# A chosen lattice parameter a for IrRu6 (P-3m1), reached by varying the pressure

The question is at what pressure the lattice parameter a of IrRu6 (P-3m1) equals 2.6903 Å, give or take 0.0008 Å. Each run is a PBEsol calculation in Quantum ESPRESSO 7.5. Only a fixed set of settings can be run here: 0, 1.5, 3 and 6 GPa.

At 0 GPa, the result is 2.6936 Å.

So far the result is too high. We know that pressure usually shortens the lattice parameters. That points to 1.5 GPa, which gives 2.6898 Å.

That matches 2.6903 Å within the tolerance, so no more runs are needed.